The biaxial strain in the (001) plane needed for a given strain normal to the plane of Al3Ga2As5 (I-4m2)

Here I looked for the biaxial strain in the (001) plane that gives Al3Ga2As5 (I-4m2) a strain normal to the plane of -3.0 %, allowing a deviation of 0.3 %. All runs used CHGNet 0.3.0 in the chgnet package. One thing to be aware of is that the setting cannot be varied freely. Runs are possible at -1.6, -0.8, +0.8 and +1.6 % and at no other values.

The first run, at -0.8 %, gives 1.5 %. The current result is too high, and a crystal that is stretched in a plane usually gets thinner across it. Putting those two together, the next setting to try was +1.6 %. It gave -3.2 %. This result is within the tolerance, which ends the search.